# Search among tin-doped crystals that contain arsenic for a target substitution energy

From 14 tin-doped crystals that contain arsenic, a crystal with a substitution energy of 1.2 eV, within 0.1 eV, is to be found. Candidates are calculated singly with r2SCAN in the unnamed code. Earlier calculations give the following values of change in volume per atom for the candidates.

| candidate | crystal structure | defect | change in volume (%) |
|---|---|---|---|
| In2SbAs | P3m1 | Sn-doped, cell of 36 atoms | -0.049 |
| InAs | zinc blende | Sn-doped, cell of 32 atoms | 0.993 |
| Al4SbAsP2 | Pm | Sn-doped, cell of 32 atoms | 1.522 |
| GaInSbAs | R3m | Sn-doped, cell of 28 atoms | -0.321 |
| AlGaInAs3 | Cm | Sn-doped, cell of 36 atoms | 1.919 |
| Ga3SbAs2 | P3m1 | Sn-doped, cell of 24 atoms | -0.439 |
| Al2Ga4Sb5As | P3m1 | Sn-doped, cell of 48 atoms | 0.005 |
| Al8SbAs7 | C2 | Sn-doped, cell of 32 atoms | 1.633 |
| Al4Ga4As3P5 | Cm | Sn-doped, cell of 32 atoms | 2.356 |
| GaInBAs3 | P3m1 | Sn-doped, cell of 24 atoms | 1.001 |
| Ga6In2Sb3As5 | P3m1 | Sn-doped, cell of 48 atoms | -0.281 |
| Al3GaSb2AsP | Pm | Sn-doped, cell of 32 atoms | 0.030 |
| AlGa2SbAs2 | P3m1 | Sn-doped, cell of 24 atoms | 3.051 |
| CuAsS | Pnma | Sn-doped, cell of 48 atoms | 0.885 |

Among tin-doped crystals that contain arsenic, a larger change in volume per atom has mostly been found together with a higher substitution energy in earlier calculations, and the search is guided accordingly. The first candidate is Sn-doped GaInSbAs, with a substitution energy of 0.8 eV. Too low. A larger change in volume per atom is chosen next, that of Sn-doped Al2Ga4Sb5As (0.005 %), which yields 1.1 eV. This crystal is therefore the one that was sought, and the search ends.